A target minimum optical phonon frequency among crystals of space group Pm

Among 10 crystals of space group Pm, one with a minimum optical phonon frequency within 1.00 cm⁻¹ of 58.19 cm⁻¹ is sought. Calculations with MACE-MPA-0 in MACE are run for one candidate at a time. The table below lists the bulk modulus of each candidate, taken from earlier calculations.

| candidate | bulk modulus (GPa) |
|---|---|
| HfCo3Si4 | 173 |
| NiPtRu2Ge4 | 133 |
| Ta3NiSi4 | 201 |
| Co2NiPtSi4 | 182 |
| Co3Pd3Si2Ge | 181 |
| Fe3Pd5 | 152 |
| Al2Co3Ni2Cu3 | 156 |
| AlCd2Cu | 58 |
| NiPd2PtSi4 | 156 |
| PdPtIr2Si4 | 194 |

Among crystals of space group Pm, a higher bulk modulus has mostly gone with a higher minimum optical phonon frequency in earlier results, and the search uses this as a guide. Starting with Co2NiPtSi4, the calculation gives 100.42 cm⁻¹. The result exceeds the target. Moving to a lower bulk modulus, the next candidate is AlCd2Cu (58 GPa), which gives 42.07 cm⁻¹. The result falls short of the target. Moving to a higher bulk modulus, the next candidate is NiPtRu2Ge4 (133 GPa), which gives 58.25 cm⁻¹. This is the crystal that was looked for, so the search ends here.